Using PBE in CP2K 2026.2, I compute the band gap of one candidate after another among 9 crystals that contain tin until one is at 0.89 eV to within 0.08 eV. I used structures relaxed beforehand with PBEsol. I list the known mean atomic mass of every candidate here:

```
candidate           mean atomic mass (u)
SiGeSn2O8 (Pmmm)                   38.84
SnC (R3m)                          65.36
HfSnPb3O7 (I4mm)                   85.90
La2Sc2SiSn (I4mm)                  85.75
CdSnO3 (R32)                       55.82
HfSn (P2_13)                      148.60
NiAg4AuSn2 (P-4m2)                115.57
Si4GeSn5 (R3m)                     77.85
SnSiO4 (C222_1)                    35.13
```

For crystals that contain tin, earlier results suggest that when the mean atomic mass is higher, the band gap is mostly smaller. That guides my next pick.

Candidate 1 is La2Sc2SiSn. Result: 0.00 eV. Too low. I moved to CdSnO3, whose mean atomic mass is lower (55.82 u), and got 0.51 eV. That is too low, so next is a crystal with a lower mean atomic mass: SiGeSn2O8, at 38.84 u. It gives 0.92 eV. This is within tolerance, so the search ends here after three runs.